At what pressure does the Drude plasma energy of In2Ag (I4/mcm) reach 8.29 eV, to within 0.01 eV? This question is addressed here by calculations with PBEsol in the unnamed plane-wave code. The set of settings at which calculations were possible is limited to 0, 1, 2 and 4 GPa.

The first calculation, at 0 GPa, gives 8.14 eV. A value that is too low at an extreme setting leaves only one direction open. Accordingly, 1 GPa was examined next, and it gave 8.23 eV. A straight line through the last two results reaches the target at about 1.7 GPa. The nearest available setting is 2 GPa, which gives 8.29 eV. The target is thus reached within the tolerance, and the search ends here.

All of the calculations mentioned in the preceding paragraphs are summarised below in chronological order.

| pressure (GPa) | Drude plasma energy (eV) |
|---|---|
| 0 | 8.14 |
| 1 | 8.23 |
| 2 | 8.29 |